### The strain along [001] under uniaxial stress at which CdSe (zinc blende) reaches a target phonon-limited hole mobility at 300 K

At which strain along [001] under uniaxial stress does the phonon-limited hole mobility at 300 K of CdSe (zinc blende) come to 55.34 cm²/(V s), within 0.60 cm²/(V s)? We determine this with PBEsol in Quantum ESPRESSO. The mobility also draws on other calculations: HSE06 bands from VASP, and GGA electron–phonon couplings from Quantum ESPRESSO. Calculations are possible at -2.4, -1.6, -0.8 and 0 % and at no intermediate or further settings.

Our first run uses -2.4 % and returns 61.27 cm²/(V s). A first result above the target at the outermost setting leaves only one direction open. The search therefore turns to -0.8 % and finds 50.88 cm²/(V s). A straight line through the two latest results crosses the target near -1.49 %. We therefore calculate at -1.6 %, the nearest setting, and get 55.20 cm²/(V s). This lies within the tolerance of the target, so the search ends.